At which strain along [1-100] under uniaxial stress does the mean nearest-neighbour distance of Ag (hcp) come to 2.827 Å, within 0.002 Å? This is determined with PBEsol in the unnamed plane-wave code. Computations were restricted to 0, +1, +2 and +3 %.

At 0 %, the first run yields 2.868 Å. The first run used an extreme setting and gave a value above the target, so only settings on one side remain. The next is +1 %, which gives 2.857 Å. A straight line through the last two runs reaches the target at about +3.7 %. The nearest available setting, +3 %, gives 2.826 Å. The result matches the target of 2.827 Å within tolerance, and no further runs are needed.